For ZrCl (single layer), the biaxial strain in its plane that gives a minimum optical phonon frequency of 71.9 cm⁻¹, within 0.7 cm⁻¹, is sought here with PBEsol in GPAW. The accessible settings are limited to -0.8, 0, +0.8 and +1.6 %, and no intermediate values can be run.

The first run, at 0 %, gives 77.8 cm⁻¹.

To find the direction, a second run is made at +1.6 %, because the first value is too high. The result is 85.4 cm⁻¹.

Using a straight line through the last two runs, the estimate is about -1.24 %. The nearest setting, -0.8 %, yields 72.4 cm⁻¹.

This meets the target of 71.9 cm⁻¹ within the tolerance, and no further runs are needed after three runs.